Mean nearest-neighbour distance of Ta3VO10 (Pm) as a function of biaxial strain in the (001) plane

Problem: at which biaxial strain in the (001) plane does the mean nearest-neighbour distance of Ta3VO10 (Pm) reach 1.861 Å, within 0.001 Å? Calculations with r2SCAN in VASP answer this. Admissible settings: -0.8, 0, +0.8 and +1.6 %. No intermediate values can be computed.

A first calculation at 0 % returns 1.848 Å. Too low. To find the direction, a second run follows at +1.6 %, with the result 1.842 Å. Moving away from the target. Reversing to −0.8 % yields 1.861 Å. The deviation from the target 1.861 Å is within the tolerance. The search ends here.